For Mg2Ge (antifluorite), I determine with PBEsol calculations in the unnamed code the isotropic strain at which the shortest interatomic distance comes to 2.71 Å within 0.01 Å. Calculations were feasible at -2.5, -0.5, 0 and +1 % and at no other setting.

At 0 %, the first calculation yields 2.76 Å. At this point my result was too high. It is known that stretching the lattice lengthens the bonds, so the next setting I chose was -2.5 %, and it yielded 2.69 Å. The runs at -2.5 % and 0 % enclose the target. A run at -0.5 % in between yields 2.74 Å. I end this search without a suitable setting. The target of 2.71 Å falls between the results of the neighbouring settings -2.5 % and -0.5 %, and both lie outside the tolerance. The better of them is -2.5 %, giving 2.69 Å. A straight-line estimate between them puts the target near -1.70 %.